At what biaxial strain in the (001) plane does the in-plane stress of ZrHfSiGe (Pm) come to 4.056 GPa, within 0.400 GPa? Calculations with PET-MAD-S 1.6 in UPET will settle this. We should keep in mind that runs can only be made at the following settings: -2, -1, +1 and +2 %.

The first calculation is done at -2 %. It gives -4.836 GPa. The value so far is too low. Since more stretching needs more tensile stress, the next setting should lie on the side this indicates, and so we take -1 %, which gives -2.344 GPa.

The straight line through the two most recent results crosses the target close to +1.6 %. So we run at +2 %, the nearest setting, and get 4.101 GPa. That lies within the tolerance of the target, so the search ends here.